**Tuning the in-plane stress of ZnSiN2 (R3m) by biaxial strain in the (0001) plane**

This search determines the biaxial strain in the (0001) plane that brings the in-plane stress of ZnSiN2 (R3m) to 2.98 GPa, within 0.60 GPa. Calculations use PET-OMAD-S and are performed in UPET. Runs are available only at the following settings: -1.6, -0.8, +0.8 and +1.6 %.

Starting at −0.8 %, the result is −3.36 GPa.

Because more stretching needs more tensile stress, and the value obtained so far is too low, the search moves to +0.8 %. This run gives 2.97 GPa.

This is within the tolerance, and the search ends.